**Tuning the density of PtSe2 (CdI2 type) by biaxial strain in the (0001) plane**

This search varies the biaxial strain in the (0001) plane for PtSe2 (CdI2 type). The target is a density of 9.953 g/cm³, give or take 0.010 g/cm³. The calculations use PBE+D3(BJ) in VASP. Calculations can be done for -1.2, 0, +1.2 and +2.4 % and for no other setting.

At 0 %, the first run yields 9.878 g/cm³.
The value so far is too low. We know that stretching a crystal usually lowers its density. This points to -1.2 % as the next setting. It gives 9.947 g/cm³.
The result lies within the tolerance. No further runs are needed.